Using HSE06@PBE in GPAW 26.7.0, we go through 13 crystals of space group Pa-3 one by one, looking for a band gap of 2.40 eV within 0.20 eV. The crystal structures used here had been relaxed beforehand with PBE. The mean atomic mass of each candidate is known beforehand and is shown below.

```json
[
  {"candidate": "GaP", "mean atomic mass (u)": 50.35},
  {"candidate": "ZnSe2", "mean atomic mass (u)": 74.44},
  {"candidate": "MgF2", "mean atomic mass (u)": 20.77},
  {"candidate": "GaHO2", "mean atomic mass (u)": 25.68},
  {"candidate": "CdS2", "mean atomic mass (u)": 58.84},
  {"candidate": "RuSe2", "mean atomic mass (u)": 86.34},
  {"candidate": "RuS2", "mean atomic mass (u)": 55.06},
  {"candidate": "SrTe2", "mean atomic mass (u)": 114.27},
  {"candidate": "ZnS2", "mean atomic mass (u)": 43.17},
  {"candidate": "GeO2", "mean atomic mass (u)": 34.88},
  {"candidate": "MgO2", "mean atomic mass (u)": 18.77},
  {"candidate": "HfS2", "mean atomic mass (u)": 80.87},
  {"candidate": "MgTe2", "mean atomic mass (u)": 93.17}
]
```

For crystals of space group Pa-3, earlier calculations suggest that the mean atomic mass and the band gap tend to move in opposite directions: a higher mean atomic mass mostly means a smaller band gap. That guides which candidate to try. The first candidate is RuS2, and its band gap comes out as 1.52 eV. That is too low, so a crystal with a lower mean atomic mass is next: ZnS2, whose mean atomic mass is 43.17 u. It gives 2.47 eV. With that, the crystal we were after is found, after two runs.